At which pressure does the volume per atom of Ga4GeO8 (C2/m) reach 11.49 Å³, within 0.05 Å³? Calculations with GFN1-xTB in tblite answer this. Each candidate setting must come from this list: 0, 3, 6 and 12 GPa.

At 3 GPa, the calculation returns 11.22 Å³. The value so far is too low. Since pressure lowers the volume per atom, the next run moves to 0 GPa, which gives 11.52 Å³. That is within the tolerance, so the search stops here.